The question is at which biaxial strain in the (0001) plane the maximum zone-centre phonon frequency without LO shift of WC (WC type) reaches 597 cm⁻¹, within 1 cm⁻¹. Calculations with PBE in VASP answer it. Runs are available only at the following settings: -1, -0.5, 0 and +0.5 %.

The first run, at 0 %, gives 603 cm⁻¹.

The target is lower. With one run only, the way to go is unclear. The next run is at +0.5 %. It gives 597 cm⁻¹.

This lies within the tolerance, and the search ends.